We look among 13 crystals of space group R3m for one with a band gap of 4.8 eV, within 0.1 eV. The band gap is calculated with PBE0@PBE in GPAW, one candidate after another. Before these calculations, the structures were relaxed with a different method, r2SCAN.

Before the search begins, the mean atomic mass is known for all candidates. The values are listed below.

| candidate | mean atomic mass (u) |
|---|---|
| GaAlAs2 | 61.6 |
| K4ZnAsP | 46.8 |
| GaBAs2 | 57.6 |
| AlBiO3 | 56.8 |
| KNbSe3 | 73.8 |
| BeHgS2 | 68.4 |
| Ga2AsP | 61.3 |
| B2SbP | 43.6 |
| AgAsO3 | 46.2 |
| CdHgS2 | 94.3 |
| KNbO3 | 36.0 |
| MgHgSe2 | 95.7 |
| KPO3 | 23.6 |

To guide the choice, we rely on earlier results for crystals of space group R3m: in these, a higher mean atomic mass is mostly found together with a smaller band gap.

Our first calculation is for Ga2AsP, and the result is 2.5 eV.

We are below the target, so a crystal with a lower mean atomic mass comes next. For KPO3, with 23.6 u, the value is 5.9 eV.

A straight line through the last two results puts the target at a mean atomic mass of about 35.8 u. Of the candidates left, KNbO3 comes nearest, at 36.0 u, and it gives 4.8 eV.

This value lies within the tolerance of the target, so this crystal is the one we were looking for.